InCuH2O2 (P-4m2) and pressure: a step-by-step search for a wanted change in volume per atom

Our question is at what pressure the change in volume per atom of InCuH2O2 (P-4m2) reaches -3.210 %, allowing a tolerance of 0.300 %. To answer it, we run calculations with PBE in VASP. Only 2, 4, 6 and 8 GPa are available as settings for the runs, and any answer must be chosen from among them.

A first run at 6 GPa gives us -7.954 %. This is too low, but from a single run we cannot yet tell which way to go, so we make a second run at 2 GPa. It gives -3.117 %. That result is close enough to the target, -3.210 %, and the search ends after two runs. For a more precise answer, interpolation between the runs puts exactly -3.210 % at about 2.08 GPa.